## Finding the biaxial strain in the (0001) plane at which GaInP2 (P3m1) reaches a target density

The goal is to find the biaxial strain in the (0001) plane that brings the density of GaInP2 (P3m1) to 4.377 g/cm³, with a tolerance of 0.020 g/cm³. Each run is a MACE-MPA-0 calculation in MACE. You can only run the calculation at the following settings: -3, -1.5, 0, +1.5 and +3 %.

Our first run is at 0 %. The result is 4.286 g/cm³.
At this point the result is too low, and stretching a crystal usually lowers its density. The search therefore continues with -3 %, which yields 4.476 g/cm³.
Fitting a straight line through the last two runs gives about -1.4 % for the target. The next run is therefore at -1.5 %, the nearest available setting, and gives 4.380 g/cm³.
That meets the target of 4.377 g/cm³ within the tolerance, and the search ends.